### Which pressure gives Si2SnO6 (C222) the density we want?

For Si2SnO6 (C222), which pressure gives a density of 3.452 g/cm³, within 0.050 g/cm³? I find out by running PBE calculations in VASP 6.6.1. I can only run the calculations at 0, 2.5, 5, 7.5 and 10 GPa, so the answer must be picked from these settings.

Starting at 0 GPa, I obtain 3.018 g/cm³. The current result is too low. I use the fact that pressure raises the density to choose the side, and run 2.5 GPa. The result is 3.112 g/cm³.

According to a linear estimate from the last two runs, about 11.5 GPa should hit the target. The nearest available choice is 10 GPa. It yields 3.590 g/cm³. The linear estimate from the last two runs is about 7.8 GPa. I use 7.5 GPa, the nearest available setting, which gives 3.337 g/cm³. No setting reaches the target within the tolerance. The neighbouring settings 7.5 GPa and 10 GPa give results on either side of 3.452 g/cm³, but neither is close enough. The closest is 7.5 GPa, with 3.337 g/cm³. A straight line between the two results reaches 3.452 g/cm³ at about 8.6 GPa.

For reference, I collect every run from the steps above in the following table, in the order in which they were made.

```
pressure (GPa)  density (g/cm³)
0                         3.018
2.5                       3.112
10                        3.590
7.5                       3.337
```